Among 13 films that contain sulfur, we search for one whose electron affinity equals 4.111 eV to within 0.060 eV. Each candidate is calculated in turn with LDA in VASP.

The band gap of every candidate is already known from earlier calculations and is collected below.

```
candidate        crystal structure                     film  band gap (eV)
BaS(110)                 rock salt                   13.3 Å            1.6
Zn4SeS3(11-20)                P3m1                    5.7 Å            2.6
MgZn2TeS2(010)                   –  12 Å, Te at the surface            1.1
AgGaS2(110)                  I-42d                    5.9 Å            1.6
Ag3AuS2(0001)                  R32                    8.2 Å            1.0
ScIn3Te2S2(100)                  –    8 Å, S at the surface            0.9
Pb3SeS2(11-20)               P-3m1                    8.4 Å            1.1
SrPb2S3(001)                     –   9 Å, Pb at the surface            1.0
Bi3SbTe4S2(010)                 Cm                    8.5 Å            0.4
MgSnTeS(11-20)                 R3m                   10.1 Å            0.5
Pb3TeSeS(11-20)               P3m1                    8.6 Å            0.9
Cd5Te4S(11-20)                 R3m                    6.7 Å            1.4
La2S3(010)                    Pnma                    8.2 Å            1.6
```

Earlier results give a useful pointer here: among films that contain sulfur, those with a larger band gap tend, in most cases, to have a smaller electron affinity. Starting with Bi3SbTe4S2(010), we obtain an electron affinity of 4.446 eV. This is too high, so a crystal with a larger band gap is chosen next: MgSnTeS(11-20), with a band gap of 0.5 eV. It gives 4.144 eV. The search thus ends with this crystal, which matches the target of 4.111 eV within the tolerance. In total it took two runs.